We search for the strain along [001] under uniaxial stress that brings the elastic constant C33 of GaAl3N4 (P-4m2) to 282.68 GPa, with a tolerance of 2.00 GPa. Each run uses PBEsol in Quantum ESPRESSO. The choice of settings is limited to 0, +1, +2 and +3 %.

The search begins at 0 %, with a result of 278.49 GPa.

The first result, taken at an end of the range, was too low. This leaves only one direction open. Running with +1 % gives 286.37 GPa.

The settings 0 % and +1 % are neighbours, and the target of 282.68 GPa lies between their results. Neither result is within the tolerance. The closest is +1 %, with 286.37 GPa. A straight line between the two results reaches the target at about +0.5 %.